The mean nearest-neighbour distance of ZnGaAsS (R3m) as a function of share of As replaced by Sb

For ZnGaAsS (R3m), the share of As replaced by Sb is sought at which the mean nearest-neighbour distance equals 2.4223 Å within a tolerance of 0.0040 Å. The mean nearest-neighbour distance is calculated with r2SCAN using the unnamed plane-wave code. Calculations are available only at 0, 33.3, 66.7 and 100 %.

A first calculation at 33.3 % yields 2.3918 Å. The value lies below the target, but with only one point the direction in which to proceed is undetermined. A run at 100 % gives 2.4348 Å. A straight line through the last two runs reaches the target at about 81 %. The nearest available setting lies at 66.7 %, where the result is 2.4131 Å. The search ends without a setting that satisfies the tolerance. Settings 66.7 % and 100 % are neighbours, and the target of 2.4223 Å lies between their results. Of these, 66.7 % comes closest, at 2.4131 Å. Interpolating linearly, the target would be reached near 81 %.